## Finding the pressure that gives TiB2 (P6/mmm) a chosen mean nearest-neighbour distance

Question: at which pressure does the mean nearest-neighbour distance of TiB2 (P6/mmm) reach 1.9249 Å, within 0.0020 Å? Calculations with CHGNet 0.3.0 in the chgnet package answer it. Only the settings 0, 4, 8, 12 and 16 GPa are available for runs.

At 0 GPa the first run gives 1.9610 Å. The result so far is too high. As pressure usually brings the atoms closer together, the search moves to 4 GPa, which yields 1.9522 Å. Drawing a straight line through the last two results puts the target near 16.4 GPa. The run at 16 GPa, the nearest setting, gives 1.9260 Å. That is within the tolerance. The search stops here, after three runs.